## Adjusting strain along [001] under uniaxial stress to reach a chosen density in Sr2HfNbO6 (P4/mmm)

This workflow looks for the strain along [001] under uniaxial stress that brings the density of Sr2HfNbO6 (P4/mmm) to 6.43 g/cm³, allowing a deviation of 0.01 g/cm³, and answers the question with PET-OMat-S calculations in UPET 0.3.1. No runs can be made between the listed settings, which are 0, +0.75, +1.5 and +2.25 %.

At 0 %, the starting point, the result is 6.46 g/cm³.

The value obtained so far is too high. Because stretching a crystal usually lowers its density, the search moves to +0.75 %, which gives 6.43 g/cm³.

This meets the target within the allowed tolerance, and the search ends with two runs in total.